The question was which of 12 films that contain platinum had a maximum atomic spin moment of 0.9 μB, within 0.1 μB. The maximum atomic spin moment was calculated with PBEsol in GPAW, one candidate at a time.

The table below lists the density of states near the Fermi level of the candidates, taken from earlier calculations.

```
candidate,crystal structure,film,DOS within 0.2 eV of the Fermi level (states/eV per atom)
Co2PtIr(001),–,"9 Å, Ir at the surface",1.4
AlCo2Pt(110),Pmmm,8.5 Å,1.3
V2PtIr(110),–,"8 Å, Pt at the surface",1.3
Mn2PdPt(110),Pmmm,4.4 Å,0.5
Co3Pt(111),Cu3Au type,6.2 Å,1.3
Ni3Pt2(001),C2/m,4.1 Å,1.7
MnFe3NiPt(110),P4mm,3.6 Å,1.2
Ni2Pt(001),P2/m,6.3 Å,1.7
Co2NiPt(001),–,"9 Å, Ni at the surface",1.3
Co5Pt(001),P2/m,18.4 Å,1.1
FeCoPt2(110),Pmmm,8.7 Å,1.0
CoNiPt(11-20),P3m1,6.6 Å,1.2
```

Previous results had indicated that, among films that contain platinum, a higher density of states near the Fermi level usually meant a smaller maximum atomic spin moment, and candidates were chosen with this in view.

A first calculation, for Co2PtIr(001), gave a maximum atomic spin moment of 1.8 μB.

This was too high, so a crystal with a higher density of states near the Fermi level was taken next: Ni3Pt2(001), whose density of states near the Fermi level was 1.7 states/eV per atom. It gave 0.9 μB.

This result met the target of 0.9 μB within the tolerance, so the crystal sought had been identified after two runs.